A change in volume per atom of 0.42 %, to within 0.10 %, is the aim of a search among 15 point defects in crystals that contain arsenic. Candidates are calculated one at a time with PET-OMat-S in UPET 0.3.1. The candidates are listed below together with their distance to the site's neighbours, taken from earlier calculations.

| candidate | crystal structure | defect | mean distance to neighbours (Å) |
|---|---|---|---|
| Ga3In2Sb4As | Cm | 16.7% Ge | 2.664 |
| CdGeAsP | R3m | Se-doped, cell of 28 atoms | 2.620 |
| AlGaAsP | Pm | Si-doped, cell of 48 atoms | 2.399 |
| Al4Ga2As5P | P3m1 | 6.25% Be | 2.302 |
| In2AsN | P-4m2 | Si-doped, cell of 32 atoms | 2.593 |
| AlGa2As2P | I-4m2 | Hg-doped, cell of 30 atoms | 2.617 |
| Ga3BAs4 | P-43m | S-doped, cell of 32 atoms | 2.059 |
| Ta2AsP | Imm2 | 5.56% Hf | 2.620 |
| In4AsN3 | P-43m | Sn-doped, cell of 32 atoms | 2.878 |
| TiNi3As4 | P-3m1 | Hf-doped, cell of 32 atoms | 2.719 |
| AlGaBAs3 | P3m1 | Si-doped, cell of 54 atoms | 2.381 |
| Al2Ga3In2As7 | Cm | Ni-doped, cell of 28 atoms | 2.355 |
| Ga2SbAs | R3m | Se-doped, cell of 32 atoms | 2.632 |
| ZnGeAs2 | I-42d | 12.5% Ag, +3% biaxial strain in the (001) plane | 2.546 |
| Al2Ga2BiAs3 | Pm | 25% Cd | 2.668 |

For point defects in crystals that contain arsenic, a larger distance to the site's neighbours has mostly been found together with a larger change in volume per atom. The next candidate is chosen on this basis.

1. For Al2Ga2BiAs3 with 25% Cd, taken first, the change in volume per atom is found to be 1.94 %.
2. The value lies above the target. The next candidate, Si-doped AlGaAsP, has a smaller distance to the site's neighbours (2.399 Å) and yields 0.51 %.

This crystal matches the target of 0.42 %, and the search is stopped.